**LaCeCl6 (P-6): finding the biaxial strain in the (0001) plane that gives the wanted volume per atom**

For LaCeCl6 (P-6), which biaxial strain in the (0001) plane gives a volume per atom of 26.0 Å³? A result within 0.1 Å³ counts. We find out with PBEsol in GPAW 26.7.0. Pick from 0, +1, +2 and +3 %. Those are the only settings we can run.

Our first setting is +3 %. It gives 26.2 Å³. The last value was too high. Since stretching a crystal usually gives it more volume, the right move is toward +2 %. The result there is 25.9 Å³. That falls within the tolerance. We are done after two runs. Between the runs, interpolation gives about +2.33 % for exactly 26.0 Å³.